**Selection of a crystal by electron affinity from films with (11-20) faces**

The task was to identify which of 14 films with (11-20) faces has an electron affinity of 3.61 eV within 0.05 eV. The electron affinity was computed successively for individual candidates with PBEsol in GPAW.

The mean nearest-neighbour distance of each candidate, known from earlier calculations, is listed in the following table.

| candidate | crystal structure | film | mean nearest-neighbour distance (Å) |
|---|---|---|---|
| MgCdTe2(11-20) | R3m | 4.6 Å | 2.724 |
| Tl3AsSe3(11-20) | R3m | 9.8 Å | 2.663 |
| GaAs(11-20) | wurtzite | 10.0 Å | 2.443 |
| B2PN(11-20) | R3m | 8.7 Å | 1.631 |
| GaSb(11-20) | wurtzite | 10.8 Å | 2.628 |
| GaAlAs2(11-20) | P3m1 | 6.0 Å | 2.442 |
| AlCoO3(11-20) | R-3 | 4.8 Å | 1.815 |
| GaInSbAs(11-20) | P3m1 | 6.5 Å | 2.541 |
| CdHgSeS(11-20) | R3m | 6.4 Å | 2.520 |
| ZnCdSeS(11-20) | R3m | 8.1 Å | 2.360 |
| CdSiTeC(11-20) | P3m1 | 5.8 Å | 2.070 |
| AlGa3Sb4(11-20) | P3m1 | 8.6 Å | 2.628 |
| AlGaBi2(11-20) | P3m1 | 4.5 Å | 2.703 |
| Mg2TeSe(11-20) | – | 9 Å, Se at the surface | 2.584 |

Among films with (11-20) faces, a larger mean nearest-neighbour distance has mostly been found together with a smaller electron affinity in earlier results, and the selection of candidates was guided accordingly.

For ZnCdSeS(11-20), the first candidate, the calculation yields 4.11 eV. Since the result is too high, AlGa3Sb4(11-20), whose mean nearest-neighbour distance is larger at 2.628 Å, was calculated next, giving 3.97 eV. With the value above the target, the search moved to MgCdTe2(11-20), a crystal with a larger mean nearest-neighbour distance (2.724 Å), which gives 3.27 eV. A straight line through the two most recent results meets the target at a mean nearest-neighbour distance near 2.677 Å. The nearest remaining candidate, Tl3AsSe3(11-20) with 2.663 Å, gives 3.63 eV. As this value matches the target within the tolerance, the search ends with this crystal, after four runs in total.